Biaxial strain in the (0001) plane and the volume per atom of Ge2As2Te4S (R3m)

Question: at which biaxial strain in the (0001) plane does the volume per atom of Ge2As2Te4S (R3m) reach 25.29 Å³, within 0.04 Å³? Calculations with LDA in CP2K 2026.2 answer it. The calculations can be done at -1, 0, +1 and +2 % and at no other setting.

The search begins at +2 %, with a result of 25.83 Å³.
Because stretching a crystal usually gives it more volume and the current value is too high, the next setting to try is 0 %. This yields 25.28 Å³.
The tolerance is met. The search stops here.
Exactly 25.29 Å³ lies at roughly +0.04 %, by interpolation between the runs.